This search concerns CaMn2AsP (P3m1): which pressure brings its lattice parameter a to 4.04 Å, within 0.01 Å? Each run is a calculation with PBE in Quantum ESPRESSO. Calculations are possible at 0, 2, 4 and 8 GPa and at no other settings.

The initial run at 8 GPa gives a value of 3.92 Å. The value obtained is too low. Physically, pressure usually shortens the lattice parameters. The search accordingly proceeds to 4 GPa, with a result of 3.99 Å. A straight line through the last two runs reaches the target at about 1.1 GPa. The nearest setting available is 2 GPa, which gives 4.04 Å. Since this is within the tolerance, the search is closed, having taken three runs in total.